# Selecting among crystals of space group I4/mmm by band gap

Among 13 crystals of space group I4/mmm, one with a band gap of 2.183 eV, to within 0.200 eV, is sought. Each candidate is calculated in turn with PBE+D3(BJ) in CP2K 2026.2. The crystal structures were relaxed beforehand with PBEsol.

Below, each candidate is listed with its known mean atomic mass.

```json
[
  {"candidate": "K2HgO2", "mean atomic mass (u)": 62.2},
  {"candidate": "BaCu2As2", "mean atomic mass (u)": 82.9},
  {"candidate": "SrCa2F6", "mean atomic mass (u)": 31.3},
  {"candidate": "Ca2ZnN2", "mean atomic mass (u)": 34.7},
  {"candidate": "Sr2ZnN2", "mean atomic mass (u)": 53.7},
  {"candidate": "La2ZnO4", "mean atomic mass (u)": 58.2},
  {"candidate": "K2MgCl4", "mean atomic mass (u)": 34.9},
  {"candidate": "BaO2", "mean atomic mass (u)": 56.4},
  {"candidate": "SrGa4", "mean atomic mass (u)": 73.3},
  {"candidate": "La2MgO4", "mean atomic mass (u)": 52.3},
  {"candidate": "SrAl4", "mean atomic mass (u)": 39.1},
  {"candidate": "Ba2ZnN2", "mean atomic mass (u)": 73.6},
  {"candidate": "SrIn4", "mean atomic mass (u)": 109.4}
]
```

Among crystals of space group I4/mmm, a higher mean atomic mass has mostly gone with a smaller band gap in earlier results. The search uses this to pick the next candidate. For SrCa2F6, the first candidate, the band gap comes out as 7.133 eV. Too high, so the search moves to a higher mean atomic mass. BaCu2As2, with 82.9 u, gives 0.000 eV. Linear estimation places the target at a mean atomic mass near 67.1 u. Among the candidates left, K2HgO2 lies nearest, at 62.2 u, and its result is 2.226 eV. The search ends with this crystal, which meets the target of 2.183 eV after three runs.